Which of 15 crystals of space group P4/mmm has a transverse speed of sound of 1.9 km/s, within 0.1 km/s? The transverse speed of sound is calculated with PET-OMAD-S in UPET 0.3.1, one candidate at a time. Previous calculations provide the following mean nearest-neighbour distance for the candidates.

```
candidate   mean nearest-neighbour distance (Å)
Al4CuIr                                  2.5265
AlRh2Mo                                  2.5985
AgRu3                                    2.6433
Cs2GaTlCl6                               2.7869
NiIrSi4                                  2.3657
Ca2CdSnS4                                2.7991
Rb2PtCl4                                 2.5943
CaTl2Sn                                  3.3260
ZrTiC2                                   2.2445
MgCdTeSe                                 2.8864
HfNbC2                                   2.2581
AgIr3                                    2.6787
Te                                       3.1445
Al3Ag                                    2.8203
ZnNiCu2                                  2.4998
```

The choice of the next candidate follows a trend from earlier results for crystals of space group P4/mmm: where the mean nearest-neighbour distance is larger, the transverse speed of sound is mostly lower. The search starts with Al3Ag, which gives 2.7 km/s. The value is too high. The candidate MgCdTeSe has a larger mean nearest-neighbour distance, 2.8864 Å, and its result is 2.2 km/s. This is too high, so the next candidate has a larger mean nearest-neighbour distance: Te, with 3.1445 Å. It gives 0.9 km/s. The search ended without a match. From the results so far and the search rule, the wanted crystal should have a mean nearest-neighbour distance between 2.8864 Å and 3.1445 Å. No untried candidate lies in that range. Closest result: MgCdTeSe, with 2.2 km/s.